The search is for a crystal among 12 crystals of space group I4/mmm whose mean nearest-neighbour distance is 2.1360 Å, within 0.0200 Å. Candidates are calculated one at a time with TM in VASP.

The candidates and their known mean atomic masses are as follows.

\begin{tabular}{lr}
\hline
candidate & mean atomic mass (u) \\
\hline
Sr3Ga2O6 & 45.30 \\
CaAg2Ge2 & 80.22 \\
ZrCo2Si2 & 53.05 \\
Pd2Mo & 102.93 \\
Sr3Ga2S6 & 54.06 \\
V2In & 72.23 \\
TaCo2Si2 & 71.00 \\
Sr3Ga2Se6 & 79.65 \\
Sr2MoO4 & 47.88 \\
In & 114.82 \\
NbPd2 & 101.92 \\
CuRh2 & 89.79 \\
\hline
\end{tabular}

Earlier results for crystals of space group I4/mmm show that those with a higher mean atomic mass mostly have a larger mean nearest-neighbour distance. This relation guides the choice among the candidates.

The search starts with Sr3Ga2Se6, which gives 2.6360 Å.

To bring the value down, a crystal with a lower mean atomic mass is needed. Sr3Ga2O6, with 45.30 u, gives 2.0820 Å.

By a linear estimate, a mean atomic mass of about 48.65 u should meet the target. Among the remaining crystals, Sr2MoO4 lies nearest with 47.88 u. Its result is 2.1374 Å.

This crystal meets the target, and the search ends after three runs.